Goal: one of 11 films with (010) faces with an electron affinity of 3.96 eV, within 0.10 eV. Candidates are calculated singly with r2SCAN in VASP.

From earlier calculations I already have the band gap for every candidate:

| candidate | crystal structure | film | band gap (eV) |
|---|---|---|---|
| Ge2SnN4(010) | P2_1/m | 4.8 Å | 0.32 |
| Al3GaIn2As3P3(010) | Cm | 12.1 Å | 1.50 |
| AlInBSb3(010) | Cm | 6.2 Å | 0.28 |
| RuPSe(010) | P2_1/c | 5.9 Å | 0.35 |
| NaCdSb(010) | Pnma | 7.1 Å | 0.73 |
| Al2GaInN4(010) | Cm | 6.5 Å | 1.95 |
| Al4GaAsP4(010) | Cm | 7.8 Å | 1.66 |
| AlGa2As2P(010) | Cm | 5.9 Å | 0.64 |
| PbF2(010) | Pnma | 7.7 Å | 4.97 |
| Al2PN(010) | Cm | 15.6 Å | 2.78 |
| CaAl2O4(010) | P2_1/m | 5.7 Å | 4.37 |

The choice follows what earlier results show for films with (010) faces, namely that the electron affinity tends to fall as the band gap rises.

For AlInBSb3(010), the first candidate, the electron affinity comes out as 4.65 eV. Too high, so I move to a larger band gap and pick Al3GaIn2As3P3(010) (1.50 eV). The result is 3.99 eV. This crystal meets the target, and I end the search.